For YAlO3 (Imma), I searched for the strain along [001] under uniaxial stress that gives a minimum direct gap of 4.38 eV, within 0.01 eV. The runs used AM05 in Quantum ESPRESSO. The structures were not relaxed with the method used here. That step was done with PBEsol. I can only run it at -0.75, 0, +0.75 and +1.5 %.

Starting at +1.5 %, I got 4.25 eV. My first run sat at the very end of the available settings. Its value came out too low. So the search can only move in one direction. I ran +0.75 % next. The result is 4.32 eV. A linear estimate through the last two runs points to about +0.11 %. 0 % is the nearest setting available, and it gives 4.38 eV. This is close enough to 4.38 eV. The search ends after three runs.